Which of 11 crystals that contain oxygen has a density of 3.3 g/cm³, within 0.2 g/cm³? The density is calculated for one candidate at a time with r2SCAN in GPAW 26.7.0. The candidates, with their known mean atomic mass:

| candidate | structure | mean atomic mass (u) |
|---|---|---|
| Mg3ZnO4 | Pm-3m | 25.29 |
| ZrTiO4 | P2_1 | 33.85 |
| RbO3F | R3m | 30.49 |
| ZrSnPb2O6 | Imm2 | 72.03 |
| Cd3SeO2 | P-3m1 | 74.70 |
| Zn2CdHg3O6 | P3m1 | 78.41 |
| HfSnPb2O6 | P4/mmm | 80.76 |
| Si2Sn2SO7 | Cm | 36.47 |
| ZnCdGe2O6 | R3 | 41.90 |
| TiNb3O8 | Immm | 37.88 |
| CdHClO | P6_3mc | 41.22 |

Earlier results for crystals that contain oxygen show that those with a higher mean atomic mass mostly have a higher density, which guides the choice of candidates.

ZrSnPb2O6 is taken first and gives 8.4 g/cm³. Too high, so the search turns to a lower mean atomic mass, choosing RbO3F (30.49 u), which gives 2.7 g/cm³. The last two results, joined by a straight line, point to a mean atomic mass near 34.86 u. Among those left, ZrTiO4 at 33.85 u is closest, and it gives 5.3 g/cm³. The results so far and the search rule place the sought crystal at a mean atomic mass between 30.49 u and 33.85 u, but none of the remaining candidates falls in this range. The closest result, 2.7 g/cm³, was obtained for RbO3F.